The lattice parameter a of MgCdHg2Te4 (Pmm2) was calculated with VASP 6.6.1 at the r2SCAN level for several values of the share of Hg replaced by Zn, until a value of 4.493 Å was reached within 0.010 Å. Only the settings 0, 25, 50, 75 and 100 % could be sampled in the calculations.

The first calculation, performed at 25 %, yielded 4.592 Å. The value was too high. To establish the direction of the change, a further run was carried out at 75 %, which gave 4.496 Å. The target of 4.493 Å is thus met within the tolerance, and the search was concluded after two runs.